Biaxial strain in the (001) plane as a route to a target mean nearest-neighbour distance in InPd5As (P4/mmm)

Calculations with MACE-MPA-0 in MACE 0.3.16 serve to find the biaxial strain in the (001) plane that brings the mean nearest-neighbour distance of InPd5As (P4/mmm) to 2.6304 Å, to within 0.0010 Å. Calculations are available only at -1, 0, +1 and +2 %, so the answer must be chosen from these settings.

In the first run, at 0 %, the value obtained is 2.6204 Å. The value so far is too low. Since stretching a crystal usually moves its atoms apart, the next run uses +1 %, which gives 2.6300 Å. The target of 2.6304 Å is thereby reached within the tolerance, after two runs in total.